Find, among 12 crystals that contain nitrogen, one with a lattice thermal conductivity at 300 K of 39.5 W/(m K) within 5.0 W/(m K). Each candidate is calculated in turn with r2SCAN in VASP 6.6.1. For each candidate, the mean atomic mass is given:

| candidate | mean atomic mass (u) |
|---|---|
| Sc2Ga3InN6 (P-3m1) | 41.5 |
| ZnCN2 (R-3m) | 26.4 |
| LaSc3N4 (P-43m) | 41.2 |
| ZnAlNO (Pmc2_1) | 30.6 |
| ScIn2N3 (Immm) | 52.8 |
| MgZrN2 (R-3m) | 35.9 |
| AlGaPN (Pmc2_1) | 35.4 |
| AlN (R3m) | 20.5 |
| MgCN2 (R-3m) | 16.1 |
| GaAl3N4 (P-43m) | 25.8 |
| ZnGaNO (Pmc2_1) | 41.3 |
| YScIn2N4 (P2/m) | 52.4 |

Use the trend found earlier for crystals that contain nitrogen: a higher mean atomic mass mostly means a lower lattice thermal conductivity at 300 K.

Candidate 1 is GaAl3N4, which gives 127.7 W/(m K). Too high, so the next pick has a higher mean atomic mass: ZnGaNO, 41.3 u, giving 38.4 W/(m K). Its value matches 39.5 W/(m K) within the tolerance, so this is the crystal looked for.